This section looks for the share of Sn replaced by Pb at which the band gap of Sn2SeS (single layer) is 0.97 eV, within 0.02 eV. All runs use LDA in PySCF. The crystal structures had been relaxed with PBEsol before these calculations. Calculations can be carried out only at the following settings: 0, 25, 50, 75 and 100 %.

At 50 %, the first run gives 1.06 eV. Too high so far. With only one run the direction is unknown, so 25 % is tried next and gives 1.04 eV. A run further on, at 0 %, follows because the last step went the right way but stopped short. It gives 0.96 eV. The search is complete, since this value is within the tolerance.